# Which of the crystals that contain platinum had the elastic constant C33 we wanted

The search ran over 14 crystals that contain platinum, looking for an elastic constant C33 of 296.31 GPa within 10.00 GPa. Candidates were calculated one after another with SevenNet-l3i5 in SevenNet 0.13.0.

Earlier calculations had already given us the formation energy of all the candidates. They are listed here.

| candidate | formation energy (eV/atom) |
|---|---|
| Co3PtSi3Ge (R3) | -0.479 |
| CoNiPt2Si8 (R3m) | -0.448 |
| Al3NiPt (P3m1) | -0.838 |
| PtRhIr2 (I4/mmm) | 0.008 |
| PtPb2 (P31m) | -0.167 |
| MnCoPd3Pt3 (P-4m2) | -0.177 |
| AlNiPtIr (R3m) | -0.312 |
| Cs4NbPtF12 (P-3m1) | -2.674 |
| CoCuPt2 (I-4m2) | -0.084 |
| Al2Co2Pt (I4/mmm) | -0.643 |
| Cs4PtIrF12 (P-3m1) | -2.234 |
| CoCu2Pt (R3m) | 0.033 |
| Zn2AuPtGe2 (R-3m) | -0.267 |
| Ta3Nb3AlPt (R3) | -0.262 |

We relied on a trend from earlier results for crystals that contain platinum: a higher formation energy mostly came with a higher elastic constant C33.

The search began with Ta3Nb3AlPt, at 242.28 GPa. The value was too low. Next came CoCu2Pt, a crystal with a higher formation energy (0.033 eV/atom), and it gave 296.40 GPa. That matched 296.31 GPa, which made this the crystal we had been after.